# Finding a crystal with a set shear modulus among crystals that contain titanium

Among 11 crystals that contain titanium, the aim was a shear modulus of 53.27 GPa to within 3.00 GPa. Each candidate was calculated in turn with PET-OMat-S in UPET. Earlier calculations had given the formation energy for every candidate, as listed below.

| candidate | formation energy (eV/atom) |
|---|---|
| HfTiCuP3 (Pmm2) | -0.70 |
| TiNb6N7 (R-3m) | -1.03 |
| TiTaAg2 (P2/m) | 0.22 |
| TiTa2Nb2WN6 (P-6) | -1.05 |
| ZrTiSi (P4/nmm) | -0.77 |
| Ti3MoN2 (Pc) | -1.11 |
| Ti2CrAl12Mo (P4/mmm) | -0.31 |
| TiNb2CrN4 (P2/m) | -1.01 |
| TiAl3Ni3Mo (R3m) | -0.34 |
| Hf4Ti3IrSi8 (Pm) | -0.69 |
| Ti8Si7Ge (Pmmm) | -0.53 |

In earlier results for crystals that contain titanium, the shear modulus was mostly lower when the formation energy was higher. The candidates were chosen with this in mind. We started with TiNb2CrN4, which gave 99.16 GPa. Too high: the next choice was Ti8Si7Ge, whose formation energy was higher at -0.53 eV/atom. The result was 53.18 GPa. This was the crystal the search had been looking for, found after two runs.